Among 13 crystals of space group R3m that contain phosphorus, a crystal is sought whose elastic constant C13 is 35.48 GPa, within 0.70 GPa. Each candidate is calculated in turn with SevenNet-l3i5, using SevenNet. The table below lists the mean nearest-neighbour distance for each candidate, taken from earlier calculations.

| candidate | mean nearest-neighbour distance (Å) |
|---|---|
| CdGeAsP | 2.44 |
| In5As2P3 | 2.60 |
| Al2SbP | 2.47 |
| In4BiAsP2 | 2.65 |
| Al5As2P3 | 2.40 |
| AlGaSbP | 2.47 |
| Ga5As2P3 | 2.40 |
| In5As4P | 2.65 |
| InTlP2 | 2.59 |
| Al3In2As3P2 | 2.48 |
| Al2Ga3AsP4 | 2.38 |
| Ga2In3AsP4 | 2.47 |
| MgIrP2 | 2.28 |

Earlier results for crystals of space group R3m that contain phosphorus show that those with a larger mean nearest-neighbour distance mostly have a lower elastic constant C13. This guides the choice of candidates.

The first candidate is MgIrP2, whose elastic constant C13 comes out as 78.59 GPa. As the value is above the target, In5As2P3 is tried next, having a larger mean nearest-neighbour distance (2.60 Å). It yields 30.83 GPa. A linear estimate places the target at a mean nearest-neighbour distance of about 2.57 Å. Among the remaining candidates, InTlP2 is nearest with 2.59 Å, and its result is 20.25 GPa. Contrary to expectation, the result for InTlP2 moved away from the target. This shows that the mean nearest-neighbour distance alone is not decisive. The search proceeds. Since the result is too low, Al2SbP is chosen next for its smaller mean nearest-neighbour distance of 2.47 Å. The result is 39.09 GPa. By a linear estimate from the last two results, the target corresponds to a mean nearest-neighbour distance of about 2.49 Å. The nearest remaining candidate is Al3In2As3P2, at 2.48 Å. It gives 35.56 GPa. With the target at 35.48 GPa, this result is close enough, and the search concludes with this crystal.